We look for the isotropic strain that brings the volume per atom of KZnF3 (cubic perovskite) to 14.3 Å³. A deviation of 0.1 Å³ is allowed. The method is PBE, in the unnamed code. The available settings are 0, +0.6, +1.2, +1.8, +2.4 and +3 %, and no others.

Start at +3 %. The result is 15.4 Å³. The current value is too high. Physics tells us that a stretched lattice has more volume per atom. This points to +1.8 %, which gives 14.8 Å³. The last two runs give a straight line. It reaches the target at about +0.80 %. We run at +0.6 %, the nearest setting, and get 14.3 Å³. This is within the tolerance. The search ends.